To find which of 14 crystals of two elements reaches a maximum zone-centre phonon frequency without LO shift of 254 cm⁻¹ to within 30 cm⁻¹, candidates were calculated in turn using PET-OMat-S as implemented in UPET. The volume per atom of each candidate is known from earlier calculations and is listed in the following table.

| candidate | structure | volume per atom (Å³) |
|---|---|---|
| As3N5 | Imm2 | 11.81 |
| Ge3Sb4 | P6_3/m | 34.05 |
| NbCu | WC type | 15.57 |
| SnSe | NiAs type | 28.33 |
| Ge7C | Cm | 20.50 |
| NbW | CsCl type | 17.12 |
| CoRh | P-3m1 | 12.69 |
| Pd7Sb | Fm-3m | 15.89 |
| Ga3Rh | Cu3Au type | 15.43 |
| Al3Pd2 | P-3m1 | 16.27 |
| SnC7 | Cm | 10.71 |
| Ti3W5 | R32 | 16.37 |
| Al3Ni2 | P-3m1 | 13.80 |
| NiHg4 | Im-3m | 23.74 |

Earlier results for crystals of two elements show that those with a larger volume per atom mostly have a lower maximum zone-centre phonon frequency without LO shift, and this trend guided the choice.

The first candidate is Al3Pd2, whose maximum zone-centre phonon frequency without LO shift comes out as 325 cm⁻¹.

Too high a value calls for a larger volume per atom, so NbW, with 17.12 Å³, follows and gives 229 cm⁻¹.

This crystal is therefore the one that was sought, and the search ended there.